We search 15 crystals that contain gallium for one with a mean nearest-neighbour distance of 2.5312 Å within 0.0080 Å, calculating the mean nearest-neighbour distance with PBE+D3(BJ) in GPAW 26.7.0 for one candidate at a time. The table collects the mean atomic mass of the candidates, which we know before starting.

| candidate | mean atomic mass (u) |
|---|---|
| Al2GaAs3 (I-4m2) | 58.08 |
| Ga2In2Se3S (P3m1) | 79.76 |
| Li2Ga2Se3S (P3m1) | 52.79 |
| Ga5In3Se8 (Cm) | 82.80 |
| Al2Ga3P5 (Cm) | 41.80 |
| Ga3Te2Se (C2/m) | 90.56 |
| Al2Ga3As5 (Cm) | 63.77 |
| GaP (WC type) | 50.35 |
| LiGaSeS (P-6m2) | 46.92 |
| YGaSe3 (P3m1) | 79.11 |
| Ga2CdSe4 (I-4) | 81.11 |
| GaInSeS (P6_3mc) | 73.89 |
| GaInTeSe (P-6m2) | 97.78 |
| GaIn3Se4 (P1) | 91.26 |
| GaAuCl4 (C2/m) | 68.08 |

In earlier results for crystals that contain gallium, the mean nearest-neighbour distance is mostly larger where the mean atomic mass is higher. This guides which candidate we examine next. Starting with GaAuCl4, we find a mean nearest-neighbour distance of 2.4404 Å. Since the result is too low, the next candidate has a higher mean atomic mass. For Ga3Te2Se (90.56 u), we obtain 2.5260 Å. This crystal is the one sought, and the search ends.